We sought, among 13 crystals of space group Cmce, a crystal with a band gap on the k-point mesh of 1.82 eV, within 0.10 eV. The band gap on the k-point mesh was calculated for one candidate at a time with PBE+U in VASP. A gap below 0.1 eV counts as zero. The table below gives the formation energy of each candidate, taken from earlier calculations.

| candidate | formation energy (eV/atom) |
|---|---|
| Mn2Cd4O7 | -1.52 |
| KSrCoO3 | -2.08 |
| Sr2MnGa2O6 | -2.58 |
| Ca2NiF6 | -3.56 |
| Sr4Ni2O7 | -2.33 |
| Ba4Co2O7 | -2.39 |
| Lu2FeO4 | -3.15 |
| SrMnTlO3 | -2.00 |
| CoPb2F6 | -2.54 |
| Sr2EuAlBi3 | -0.71 |
| Gd3GaSb3 | -0.74 |
| Ba2Fe2NiO6 | -1.98 |
| Gd2GaCu2 | -0.34 |

Previous results for crystals of space group Cmce show a general tendency for the band gap on the k-point mesh to be smaller when the formation energy is higher, and candidates were chosen with this in mind.

We began with Gd2GaCu2, obtaining a band gap on the k-point mesh of 0.00 eV. Being below the target, this result points to a lower formation energy. Ba2Fe2NiO6, with -1.98 eV/atom, was therefore calculated next and gives 0.00 eV. As the result falls short of the target, we turned to Lu2FeO4, whose formation energy is lower (-3.15 eV/atom). The calculated value is 1.81 eV. This crystal meets the requirement, and no further candidates were examined.